**SiGe (wurtzite): choosing the biaxial strain in the (0001) plane to obtain a given density**

We seek the biaxial strain in the (0001) plane at which SiGe (wurtzite) attains a density of 3.996 g/cm³, within 0.008 g/cm³, using PBEsol calculations in VASP. Calculations are, however, available only at -2.4, -1.6, -0.8 and 0 %, so the answer must be drawn from these settings alone.

Starting at 0 %, one obtains 3.943 g/cm³.

-0.8 % is the setting taken next. The reasoning is straightforward: the value is at present too low, and stretching a crystal usually lowers its density. At -0.8 % the calculation gives 3.997 g/cm³.

As this is within the tolerance of the target, the search is complete, having required two runs in all.